**Minimum direct gap across crystals of four elements**

Using r2SCAN+D3(BJ) in the unnamed plane-wave code, candidates from 15 crystals of four elements are calculated one after the other until one has a minimum direct gap within 0.200 eV of 5.820 eV. From earlier runs, the volume per atom of each candidate is as follows.

```
candidate   structure  volume per atom (Å³)
GaIn3Se3S        P3m1                 27.55
Na4SeSO8         F222                 12.87
YScGaN3          P3m1                 11.63
ZrPtSe2S2          Pm                 21.91
In3TeSeS           Cm                 31.23
Sc4Se2SO3          C2                 16.53
PtSnSe2S2        P2/m                 22.57
BaPIO2           Cmcm                 22.62
CdMoTeO6      P-42_1m                 13.88
ZrHf4Se8S2       P3m1                 24.68
Sb6Te4Se4S         Cm                 29.39
Ti4BrN4Cl3       Fmm2                 17.02
LiH3CO3        Pna2_1                  9.21
Sc2TaVO8          I-4                 10.58
HfSn2Se2S4       C2/m                 24.22
```

Within crystals of four elements, earlier results mostly pair a larger volume per atom with a smaller minimum direct gap. The selection follows this. Starting with In3TeSeS, the result is 0.915 eV. Too low. Next is LiH3CO3, which has a smaller volume per atom (9.21 Å³), giving 5.890 eV. Found it. This crystal meets the tolerance after two runs.